# A target mean nearest-neighbour distance for Au2P3 (C2/m): search over the strain along [010] under uniaxial stress

For Au2P3 (C2/m), a mean nearest-neighbour distance of 2.2653 Å is wanted, within 0.0004 Å. The strain along [010] under uniaxial stress that gives it is found from PET-MAD-S 1.6 calculations in UPET. No settings other than -1.6, -0.8, 0, +0.8 and +1.6 % can be used for the runs.

The first run is made at 0 %. It gives 2.2684 Å. The present value is too high. The side to search is set by a known relation: stretching a crystal usually moves its atoms apart. Accordingly −0.8 % is used. It yields 2.2670 Å. The target is placed at about −1.77 % by a straight line through the last two runs. The run at −1.6 %, the nearest setting, gives 2.2653 Å. The tolerance is met, so no further runs are needed.